# Finding the pressure that gives TaNb3S8 (Imm2) a chosen volume per atom

At which pressure does the volume per atom of TaNb3S8 (Imm2) reach 17.5 Å³, within 0.1 Å³? Calculations with rev-vdW-DF2 in VASP 6.6.1 answer this. The choice is limited to 0, 1.5, 3 and 4.5 GPa, since runs are possible only there.

The first run, at 0 GPa, gives 18.9 Å³. 3 GPa comes next and gives 17.9 Å³. It was chosen because the value so far is too high and pressure lowers the volume per atom.

A linear estimate from the last two runs puts the target near 4.2 GPa. The closest available setting is 4.5 GPa, which gives 17.5 Å³. The search therefore ends, since the result is within the tolerance.